Among crystals of four elements, one crystal with the wanted band gap

One at a time, 11 crystals of four elements are examined with PBEsol0 in VASP 6.6.1 to find a crystal whose band gap comes to 3.941 eV, within 0.100 eV. Relaxation of the crystal structures preceded these calculations and was carried out with PBEsol. The candidates are listed below together with their mean atomic mass, which is known beforehand.

```
candidate   structure  mean atomic mass (u)
CsRbSnI6        F-43m                 122.1
ScGa2InO6          R3                  39.5
Ba2TiSnO6      P4/mmm                  53.7
Al3GaAsP3        Amm2                  39.8
GaAgSeS            Cc                  72.2
Mg2TiSiO6          R3                  22.1
TaNbBi2O8          Pm                  68.3
ScGaCu2O4       P-3m1                  38.2
GaCuW2O8           P2                  52.4
Sc2AlBiO6          R3                  42.2
ZrHf2Sn3N8       C2/m                  65.5
```

Earlier results for crystals of four elements show that those with a higher mean atomic mass mostly have a smaller band gap, and this guides the choice among the candidates.

Calculated first, TaNbBi2O8 has a band gap of 3.820 eV. With the value below the target, ZrHf2Sn3N8 is chosen for its lower mean atomic mass of 65.5 u. Its result is 1.861 eV. Here the rule of thumb fails: ZrHf2Sn3N8 moves the result away from the target, showing that the mean atomic mass does not tell the whole story. The search carries on. With the value below the target, Mg2TiSiO6 is chosen for its lower mean atomic mass of 22.1 u. Its result is 5.974 eV. Linear estimation gives a mean atomic mass of about 43.6 u for the target. Among the candidates left, Sc2AlBiO6 lies nearest at 42.2 u, and its result is 4.713 eV. The target should lie near a mean atomic mass of 54.5 u, by a straight line through the last two results. Ba2TiSnO6 has 53.7 u, the nearest value left. The calculation gives 3.955 eV. This crystal is therefore the one sought, and the search ends here.